Dependence of the ionisation energy of HfSeS (single layer) on biaxial strain in its plane

At which biaxial strain in its plane does HfSeS (single layer) attain an ionisation energy of 6.17 eV, to within 0.01 eV? This was determined from HSE06@PBE calculations performed with GPAW 26.7.0. Prior to these calculations, the geometries were relaxed with PBEsol. Calculations are available only at the following settings: -1, -0.5, 0 and +0.5 %.

At −1 %, the calculation gives 6.02 eV. A value below the target at the limiting setting restricted the search to the settings on the opposite side. Accordingly, 0 % was chosen for the second run, and it gave 6.12 eV.

A linear estimate from the last two results places the target near +0.50 %. At the closest available setting, +0.5 %, we obtain 6.17 eV. The result is within the tolerance, so no further runs were required.